Search over pressure for a target lattice parameter c in TaSn2Se3S3 (P3m1)

Using PBE+D3(BJ) in GPAW, the pressure is varied until the lattice parameter c of TaSn2Se3S3 (P3m1) lies within 0.0200 Å of 17.4287 Å. Runs are possible at 0, 0.5, 1 and 1.5 GPa only, so the answer has to be one of these settings.

A first run is made at 0 GPa and gives 17.7658 Å.

The value so far is too high. Since pressure usually shortens the lattice parameters, the next setting is 1 GPa, which gives 17.4405 Å.

Here the target of 17.4287 Å is met within the tolerance, after two runs in total.